Finding the pressure that gives SnPbB12 (P4/mmm) a chosen lattice parameter a

We want to find the pressure at which SnPbB12 (P4/mmm) has a lattice parameter a of 4.117 Å, give or take 0.005 Å. To get there we run PBE calculations in VASP 6.6.1. Keep in mind that runs are possible only at 0, 3, 6 and 12 GPa, and at no other setting.

The first run is at 0 GPa, and it gives 4.211 Å. Here the physics tells us where to go: pressure usually shortens the lattice parameters. Our value is too high, so we step to 6 GPa and get 4.160 Å. From the last two runs, a linear estimate says about 11.1 GPa. We go to 12 GPa, as close as we can get, and the result is 4.115 Å. Close enough, so no further runs are needed.